Finding the share of Ni replaced by Fe that gives NiGe (Pnma) a chosen lattice parameter a

We want the lattice parameter a of NiGe (Pnma) at 5.331 Å, within 0.004 Å. Calculations with PBEsol in the unnamed plane-wave code tell us which share of Ni replaced by Fe achieves this. We treat the settings as a discrete list: 0, 6.25, 12.5 and 25 %. A run at any value outside this list is not possible.

We start with 12.5 % and obtain 5.371 Å. The result is above the target. To find the direction, we run at 0 % as well, and obtain 5.316 Å. The last two runs, joined by a straight line, put the target at about 3.4 %. We take 6.25 % as the nearest setting and find 5.329 Å. This is within the tolerance, so the search stops here.